**Which isotropic strain sets the band gap of ZnTe (zinc blende) to a given value**

The aim is the isotropic strain at which ZnTe (zinc blende) has a band gap of 1.4 eV (tolerance 0.1 eV). Runs were done with PBE in the unnamed code. Only -2.62, 0, +0.78 and +2.12 % can be run, and nothing in between.

First run, at 0 %: 1.1 eV. The value is below target. To find the direction, a second run at +0.78 % gives 1.0 eV.

A straight line through the last two runs hits the target at about -2.34 %. The nearest available setting is -2.62 %, which gives 1.4 eV. That is close enough to 1.4 eV to be within the tolerance, so no further runs are needed.